The target is an ionisation energy of 4.575 eV, with a tolerance of 0.050 eV. There are 13 films with (11-20) faces to choose from. Each ionisation energy comes from an AM05 calculation in SIESTA 5.4.2.

Previously calculated values of the band gap are shown below. Each row is one candidate.

```
candidate	crystal structure	film	band gap (eV)
Hg2TeS(11-20)	R3m	6.6 Å	1.19
CdSiP2(11-20)	–	8 Å, P at the surface	0.49
AlP(11-20)	wurtzite	9.6 Å	1.78
Cd2Si2SbP3(11-20)	–	8 Å, Sb at the surface	0.40
Cd3Hg3Te2Se4(11-20)	–	7 Å, Se at the surface	0.97
SrMgTeSe(11-20)	R3m	4.3 Å	2.42
MgZnSe2(11-20)	P3m1	6.1 Å	2.69
NaBiSeS(11-20)	R3m	6.1 Å	0.69
HgCdTe2(11-20)	P3m1	6.9 Å	1.75
Cd3Hg3Te2S4(11-20)	–	7 Å, S at the surface	0.75
AlN(11-20)	wurtzite	7.8 Å	2.89
ZnTe(11-20)	wurtzite	10.7 Å	2.15
ZnCd2SeS2(11-20)	P3m1	6.2 Å	2.05
```

Earlier results for films with (11-20) faces show a trend. Those with a larger band gap mostly have a higher ionisation energy. This trend guides the choice of candidates.

1. The search starts with ZnTe(11-20). The result is 5.208 eV.
2. The last result is too high. A smaller band gap should help, so Cd3Hg3Te2Se4(11-20) (0.97 eV) is calculated. It gives 5.447 eV.
3. Cd3Hg3Te2Se4(11-20) did not follow the tendency. Its result is further from the target. The band gap is not the whole story, and the search goes on. As the value is too high, Cd2Si2SbP3(11-20) is calculated next, its band gap being smaller at 0.40 eV. The result is 4.615 eV.

This crystal meets the target. No further candidates were checked.